### A search through crystals that contain arsenic for a given maximum zone-centre phonon frequency without LO shift

This search aims to find which of 11 crystals that contain arsenic reaches a maximum zone-centre phonon frequency without LO shift of 678.0 cm⁻¹, to within 10.0 cm⁻¹. The calculations use SevenNet-l3i5 in SevenNet 0.13.0, one crystal after another.

For every candidate, the mean atomic mass is known in advance and given in the following table.

```
candidate,structure,mean atomic mass (u)
CoAgAs2,P-3m1,79.2
Ga2In3As5,Imm2,85.9
Al3Ga3SbAs5,P3m1,65.5
In6AsN5,P31m,69.5
ZrAgSiAs,P4/nmm,75.5
BaSrAs,I4/mmm,100.0
AlIn5Sb2As4,Pmm2,95.4
GeAsO3,Fm-3m,39.1
Al3BSb3As,R3m,66.5
Au5As,R32,176.6
Ga2In2SbAs3,R3m,89.5
```

Past results for crystals that contain arsenic suggest that a higher mean atomic mass mostly comes with a lower maximum zone-centre phonon frequency without LO shift. The search leans on that tendency when picking candidates. For Au5As, the first crystal tried, the result is 104.2 cm⁻¹. Being too low, the result points towards a lower mean atomic mass, so Al3Ga3SbAs5 is tried next. Its mean atomic mass is 65.5 u, and it yields 354.3 cm⁻¹. That is too low, so the next candidate should have a lower mean atomic mass: GeAsO3, with 39.1 u. It gives 671.8 cm⁻¹. With that, the target of 678.0 cm⁻¹ is met within the tolerance, and the search has found its crystal after three runs.